# Selecting from crystals that contain tellurium by density

The task is to find a crystal with a density of 3.815 g/cm³, within 0.100 g/cm³, among 11 crystals that contain tellurium. The density of each candidate is computed separately with PBEsol in VASP 6.6.1. For all candidates, the mean atomic mass is available beforehand:

| candidate | mean atomic mass (u) |
|---|---|
| YCuTeO (Pmm2) | 74.0 |
| Mg4TeSeS2 (Imma) | 46.0 |
| Sc8TeSe7 (C2/m) | 65.0 |
| TlAgHg2Te4 (I-42m) | 153.0 |
| Mn2TeO (P-4m2) | 63.4 |
| AlGaTeS2 (P4_3) | 57.7 |
| HfTeS (F-43m) | 112.7 |
| Na2Sb2Te3Se (Pm) | 93.9 |
| MgZnCd2Te4 (Amm2) | 103.1 |
| Ag4Te3 (R-3m) | 116.3 |
| LiMgAgTe2 (C2/m) | 78.9 |

The choice is guided by a trend seen in earlier results for crystals that contain tellurium: a higher mean atomic mass mostly comes with a higher density. We begin with YCuTeO and obtain 6.041 g/cm³. The value exceeds the target, so the choice moves to a lower mean atomic mass. Mg4TeSeS2 (46.0 u) gives 3.789 g/cm³. This is the required crystal. The search took two runs.